Search over 12 crystals that contain germanium for an effective hole mass of 0.44 mₑ, within 0.04 mₑ. One r2SCAN calculation per candidate, run in VASP. The candidates and their minimum direct gaps, as found in earlier calculations, are as follows.

\begin{tabular}{lrr}
\hline
candidate & structure & minimum direct gap (eV) \\
\hline
ZrSiGe2O6 & Amm2 & 3.46 \\
TiGeSn2Se4S4 & C2 & 1.34 \\
Si4GeSn & Imm2 & 0.61 \\
NaGeI3 & R3m & 1.24 \\
Sc2Ge2Te3S2 & Cm & 0.89 \\
Sc3Ge2N3O4 & I-4m2 & 2.49 \\
Sr2Ge & Pnma & 0.67 \\
La3GeN3O2 & Fmm2 & 2.40 \\
AlGeP & P3m1 & 1.42 \\
SiGePbO6 & P2 & 2.20 \\
Si4GeC5 & Cm & 2.38 \\
TlGeI3 & Cmcm & 2.01 \\
\hline
\end{tabular}

The choice of candidates follows a trend seen earlier for crystals that contain germanium. Those with a larger minimum direct gap mostly have a larger effective hole mass.

Run 1, AlGeP: 0.18 mₑ.

Too low, so a crystal with a larger minimum direct gap is next: TlGeI3 (minimum direct gap 2.01 eV). It gives 0.44 mₑ.

That is within the tolerance around the target of 0.44 mₑ, so this crystal is the answer. The search took two runs.